Identification of a crystal with a specified effective electron mass among crystals that contain zinc

An effective electron mass of 0.31 mₑ, within 0.01 mₑ, is to be found among 9 crystals that contain zinc. Calculations with LDA in CP2K 2026.2 are carried out for one candidate at a time. From earlier calculations, the minimum direct gap is known for each of the candidates. The table below gives these values.

| candidate | minimum direct gap (eV) |
|---|---|
| Zn2SnO4 (Imma) | 0.955 |
| ZnGeN2 (R-3m) | 1.139 |
| ZnSnN2 (R-3m) | 0.795 |
| ZnSnO2 (P4mm) | 1.782 |
| ZnSiN2 (R-3m) | 2.848 |
| Zn8SeS7 (P3m1) | 1.533 |
| Zn4Te3Se (P4mm) | 0.592 |
| Zn3CdTe2Se2 (Pm) | 0.594 |
| Mg3ZnS4 (R-3m) | 1.821 |

The selection makes use of the observation, from earlier results for crystals that contain zinc, that a larger minimum direct gap is mostly accompanied by a larger effective electron mass.

The calculation is first performed for Zn8SeS7, yielding an effective electron mass of 0.15 mₑ.

This result is too low, so a crystal with a larger minimum direct gap is taken next: Mg3ZnS4, with a minimum direct gap of 1.821 eV. It gives 0.30 mₑ.

The target of 0.31 mₑ is met within the tolerance, and the search among the crystals ends here.